**Picking one of the crystals of two elements by its maximum zone-centre phonon frequency without LO shift**

We look for a crystal with a maximum zone-centre phonon frequency without LO shift of 449.55 cm⁻¹, within 10.00 cm⁻¹. There are 11 crystals of two elements to choose from. Each candidate is calculated on its own, with rev-vdW-DF2 in VASP. We already know the mean atomic mass of all candidates. The table gives it.

| candidate | structure | mean atomic mass (u) |
|---|---|---|
| NiPd3 | Cu3Au type | 94.5 |
| GeS | R3m | 52.3 |
| BSb | P-6m2 | 66.3 |
| GaS | R-3m | 50.9 |
| Al3Mo | I4/mmm | 44.2 |
| PdTe2 | CdI2 type | 120.5 |
| NbW | CsCl type | 138.4 |
| MgI2 | CdI2 type | 92.7 |
| ZrSe2 | CdI2 type | 83.1 |
| ZnTe | R-3m | 96.5 |
| GeO | P4/nmm | 44.3 |

Which candidate comes next? For crystals of two elements, earlier results help. A higher mean atomic mass there mostly means a lower maximum zone-centre phonon frequency without LO shift.

The search begins with GeS, which gives 192.39 cm⁻¹. The result is too low. Next comes a crystal with a lower mean atomic mass. We take GeO (44.3 u) and get 471.16 cm⁻¹. The value is above the target. So the next crystal should have a higher mean atomic mass. GaS has 50.9 u, and it gives 353.65 cm⁻¹. The target was 449.55 cm⁻¹. Based on the results and the rule behind the search, the mean atomic mass of the wanted crystal should lie between 44.3 u and 50.9 u. No candidate left to try has a mean atomic mass there. The nearest value came from GeO: 471.16 cm⁻¹.